A scan over the strain along [110] under uniaxial stress to reach a wanted band gap for WO3 (P4/ncc)

Using VASP with PBEsol, we search for the strain along [110] under uniaxial stress at which WO3 (P4/ncc) has a band gap of 0.523 eV, to within 0.030 eV. Runs can be done at -3, -1.5, 0, +1.5 and +3 %, but not at any setting in between or beyond.

Our starting point is 0 %, which gives 0.947 eV.

The value is above the target, but one run alone cannot tell us which way to move. A second run at −3 % gives 1.175 eV.

The last step went the wrong way, so the next run is at +1.5 %, on the other side. It gives 0.675 eV.

A linear estimate from the last two runs points to about +2.9 %. We use +3 %, the nearest setting we can run, and obtain 0.512 eV.

This result is close enough, so no further runs are needed.